Goal: an electron affinity of 6.655 eV for SnO2 (rutile), within 0.020 eV, by adjusting the thickness of a film with (100) faces. All runs use PBE in the unnamed plane-wave code. The available settings are 7.2, 9.7, 12.1 and 14.5 Å. I cannot run the calculation at any other value.

My first run is at 7.2 Å and gives 6.405 eV.

Run one was made at the extreme setting and fell short of the target. With the remaining settings all on one side, 9.7 Å came next. Its result was 6.546 eV.

The direction was right, but the step fell short, so the next run is at 14.5 Å. It yields 6.748 eV.

The target lies between the results at 9.7 Å and 14.5 Å, so I run at 12.1 Å, which lies between them. It gives 6.658 eV.

The search is complete after four runs, as the result falls within the tolerance.